## Finding the share of S replaced by Se that gives PbS (rock salt) the wanted transverse speed of sound

For PbS (rock salt), we search for the share of S replaced by Se that gives a transverse speed of sound of 1.84 km/s, with a tolerance of 0.01 km/s. The calculations use PBE in GPAW. The settings we are able to run are 0, 25, 50, 75 and 100 %, and no others.

The first setting is 25 %, which gives 1.96 km/s. Too high so far. To see which way the value moves, we try 75 % and get 1.87 km/s. A straight line through the last two runs reaches the target at about 92 %. The nearest setting available is 100 %, which gives 1.84 km/s. That falls within the tolerance, so the search is finished.